Which of 10 crystals with the rock-salt structure has a lattice parameter a of 6.4917 Å, within 0.1000 Å? The lattice parameter a is calculated for one candidate at a time, with PBE in SIESTA. The following table lists the candidates with their mean atomic mass, known beforehand.

```json
[
  {"candidate": "ZrC", "mean atomic mass (u)": 51.6},
  {"candidate": "HfC", "mean atomic mass (u)": 95.3},
  {"candidate": "TiC", "mean atomic mass (u)": 29.9},
  {"candidate": "LaBi", "mean atomic mass (u)": 173.9},
  {"candidate": "AlN", "mean atomic mass (u)": 20.5},
  {"candidate": "CdTe", "mean atomic mass (u)": 120.0},
  {"candidate": "YN", "mean atomic mass (u)": 51.5},
  {"candidate": "CaTe", "mean atomic mass (u)": 83.8},
  {"candidate": "NiSe", "mean atomic mass (u)": 68.8},
  {"candidate": "LaTe", "mean atomic mass (u)": 133.3}
]
```

Earlier results for crystals with the rock-salt structure show a trend. Those with a higher mean atomic mass mostly have a larger lattice parameter a. We use this to guide the choice.

AlN is the first candidate. It gives 4.0789 Å.

This is under the target. Next is LaTe, with a higher mean atomic mass of 133.3 u. The result is 6.5009 Å.

The value fits the target within the tolerance. The search ends after two runs.